Screening point defects in crystals that contain nitrogen by maximum gap near the Fermi level

Target: a maximum gap near the Fermi level of 0.9 eV, within 0.1 eV. Candidates: 10 point defects in crystals that contain nitrogen. I calculate them one by one with PBE, in CP2K.

I start from the distances to the site's neighbours calculated earlier for each candidate.

```
candidate  crystal structure                                                                defect  mean distance to neighbours (Å)
ScAlN2                P4/mmm     Ga-doped, +2% biaxial strain in the (001) plane, cell of 32 atoms                             2.15
AlGa5N6                 P3m1                                                               5.56% O                             2.05
NbZn2BiN4                 Pm  Sn-doped, −0.75% biaxial strain in the (010) plane, cell of 32 atoms                             2.27
AlGaPN                  P3m1                                                                25% Pb                             2.57
YGa3N4                  P3m1                                            Si-doped, cell of 32 atoms                             1.82
Al2PN                   P3m1                                            Ge-doped, cell of 36 atoms                             2.46
ScAlGa2N4              P-42m                                            Ge-doped, cell of 32 atoms                             1.94
Al2GaN3               P6_3mc                                                               16.7% C                             2.02
Sn3N4                   P31c                                             C-doped, cell of 28 atoms                             2.13
TiSiN2O                   Cm                                                               16.7% F                             1.94
```

For point defects in crystals that contain nitrogen, I know from earlier results that the maximum gap near the Fermi level is mostly smaller when the distance to the site's neighbours is larger. I pick candidates accordingly.

I start with TiSiN2O with 16.7% F. Its maximum gap near the Fermi level comes out at 2.0 eV.

Too high. Moving to a larger distance to the site's neighbours, the next choice is Sn-doped NbZn2BiN4 (2.27 Å), which yields 0.8 eV.

That matches 0.9 eV, so the search ends here.